Searching among crystals of space group P-3m1 for a wanted formation energy

Among 9 crystals of space group P-3m1, we look for one with a formation energy of -2.27 eV/atom, to within 0.08 eV/atom. Calculations use LDA in VASP, one candidate per run. For each candidate, the mean nearest-neighbour distance from earlier calculations is listed here.

| candidate | mean nearest-neighbour distance (Å) |
|---|---|
| Na3TaSb2O9 | 2.110 |
| AuPdSn2 | 2.733 |
| ScAlCu2O4 | 1.858 |
| Cs4BaNa7 | 3.904 |
| Al2TeSe | 2.536 |
| TaNbC2 | 2.252 |
| Co2NiGe6 | 2.384 |
| Co2NiSi6 | 2.274 |
| Co2NiSn6 | 2.608 |

Earlier results for crystals of space group P-3m1 show that those with a larger mean nearest-neighbour distance mostly have a higher formation energy. We use this to guide the choice. First up is ScAlCu2O4, which gives -2.48 eV/atom. That's too low, so next is a crystal with a larger mean nearest-neighbour distance: Na3TaSb2O9, at 2.110 Å. It gives -2.24 eV/atom. This crystal meets the target, and the search ends after two runs.